Tuning the volume per atom of K3Li3AsP (R3m) by biaxial strain in the (11-20) plane

We search for the biaxial strain in the (11-20) plane that brings the volume per atom of K3Li3AsP (R3m) to 27.877 Å³ ± 0.050 Å³, using PBE in VASP. The accessible settings are limited to -1.5, -0.75, 0, +0.75 and +1.5 %.

Starting from +0.75 % gives 28.328 Å³. Because stretching a crystal usually gives it more volume, a value that is too high points to -0.75 % as the next setting. That run gives 27.761 Å³.

The results at -0.75 % and +0.75 % bracket the target. A run at 0 %, in between, yields 28.034 Å³. Between the neighbouring settings -0.75 % and 0 %, the result crosses 27.877 Å³, but neither setting lands within the tolerance. The nearest result is 27.761 Å³, at -0.75 %. Interpolating linearly between the two gives about -0.43 % for the target.